For KCl (CsCl type), the thickness of a film with (110) faces is changed until the electron affinity comes to 0.73 eV, within 0.01 eV. Method: r2SCAN+D4. Program: VASP. The calculations use structures relaxed beforehand with r2SCAN. Runs are available only at 7.9, 10.6, 13.2 and 15.9 Å.

Starting at 10.6 Å gives 0.75 eV. The result is too high. One point does not give a direction. So the next run is at 15.9 Å, giving 0.71 eV. Since the target falls between the runs at 10.6 Å and 15.9 Å, 13.2 Å is tried next. It gives 0.73 eV. This is within the tolerance. The search ends.